The task is to find which of 11 crystals that contain arsenic has a phonon-limited hole mobility at 300 K of 135.4 cm²/(V s), to within 8.0 cm²/(V s). Calculations with r2SCAN in VASP 6.6.1 give the phonon-limited hole mobility at 300 K of one candidate at a time. For the mobility, the bands were fitted to HSE06 in VASP, and the electron–phonon couplings come from a GGA in Quantum ESPRESSO.

Earlier calculations give the band gap of each candidate, as the table below lists.

```
candidate      structure  band gap (eV)
SrAsH                R3m            1.0
AlAs            P4_2/mnm            1.8
ScPdAs      half-Heusler            0.6
ZnAlAsS              R3m            1.8
AlAs            wurtzite            2.1
AlGa2As3           I-4m2            1.4
Al2GaAsP2           Imm2            1.8
AlGa2InAs4         P-4m2            0.9
LiZnAs      half-Heusler            1.2
Al2GaAs3           I-4m2            1.7
ZrIrAs      half-Heusler            0.6
```

For crystals that contain arsenic, earlier results link a larger band gap to a lower phonon-limited hole mobility at 300 K in most cases, and the search relies on this link.

The search starts with AlGa2InAs4, whose phonon-limited hole mobility at 300 K comes out at 329.4 cm²/(V s).

Since the value is too high, the search moves to AlGa2As3, whose band gap is larger at 1.4 eV. Its result is 310.6 cm²/(V s).

The value lies above the target, and ZnAlAsS, with a larger band gap of 1.8 eV, comes next. The calculation yields 134.5 cm²/(V s).

This matches the target of 135.4 cm²/(V s), and the search stops after three runs.